At which share of Te replaced by S does the lattice parameter a of In2TeC (R3m) come to 6.8145 Å, within 0.0100 Å? Calculations with PBE, run in GPAW, are used to find out. Results can only be obtained for 0, 33.3, 66.7 and 100 %.

The search begins at 0 %, which gives 6.9271 Å.
With the first result too high at an end of the range, only one side of the settings was left to try. Setting 33.3 % came next and yielded 6.8177 Å.
The result is within the tolerance, and no further runs are needed.